This section follows a search for the biaxial strain in the (001) plane that gives AlPO4 (I-4) a minimum direct gap of 6.427 eV, within 0.010 eV, the minimum direct gap being calculated with r2SCAN in the unnamed plane-wave code. The calculations, however, can be carried out only at the settings -2, -1, 0, +1 and +2 %, and the answer must therefore be sought among these values.

The first run, at 0 %, gives 6.500 eV. The value so far lies above the target, but one run alone does not reveal the direction in which to move, so a second is made at +1 %, giving 6.450 eV. Moving on in the same direction, as the last step did not go far enough, we reach +2 %, where the calculation gives 6.398 eV. No available setting gives a result within the tolerance. The target 6.427 eV falls between the results for the neighbouring settings +1 % and +2 %, yet both remain too far from it. Of these, +1 % comes closest, at 6.450 eV. Interpolating linearly between them, the target would be reached near +1.4 %.

The table below summarises the full sequence of runs just described, from the first to the last.

| strain (%) | minimum direct gap (eV) |
|---|---|
| 0 | 6.500 |
| 1 | 6.450 |
| 2 | 6.398 |